The biaxial strain in the (10-10) plane is varied until the volume per atom of In2O3 (R-3c) lies within 0.010 Å³ of 13.136 Å³. The volume per atom is obtained with PBE in VASP. Only the settings -1, -0.5, 0, +0.5 and +1 % are available for calculation.

At 0 %, the first run yields 13.277 Å³. The last result was too high. The relevant physical fact is that stretching a crystal usually gives it more volume. Accordingly, -1 % was chosen next. This run gave 13.134 Å³. The deviation from 13.136 Å³ is within the tolerance. In total, the search took two runs.